I sought the share of N replaced by P at which the volume per atom of ZnCN2 (I-42d) comes to 19.031 Å³ with a tolerance of 0.600 Å³, running HSE06 calculations in VASP at several settings. The available data are limited to the settings 0, 12.5, 50, 75 and 100 %.

I started the search at 0 %, where the value comes out as 13.485 Å³. I began at one end of the range of settings, and the result there was too low. All remaining candidates lie on the opposite side, so the second run uses 50 %. It gives 18.632 Å³. That is close enough to 19.031 Å³, and the search is complete.